Calculations with LDA in GPAW are used to determine the pressure at which ScAlN2 (P-4m2) attains a mean nearest-neighbour distance of 1.9472 Å, to within 0.0010 Å. At our disposal are runs at the settings 0, 1.5, 3 and 4.5 GPa and at no others, and it is within this set that the answer has to be found.

At 3 GPa, the starting point, the result is 1.9393 Å.
It is known that pressure usually brings the atoms closer together. With the current value too low, this fixes the side on which the search must continue, and the run with 0 GPa returned 1.9502 Å.
A linear estimate from the last two results places the target at about 0.8 GPa, so the next run is made at 1.5 GPa, the closest setting available, and gives 1.9447 Å.
The search ends without a setting that meets the tolerance. The neighbouring settings 0 GPa and 1.5 GPa give results on either side of 1.9472 Å, but neither lies close enough to it. The nearer of the two is 1.5 GPa, with 1.9447 Å, and a straight line between the two results reaches 1.9472 Å at about 0.8 GPa.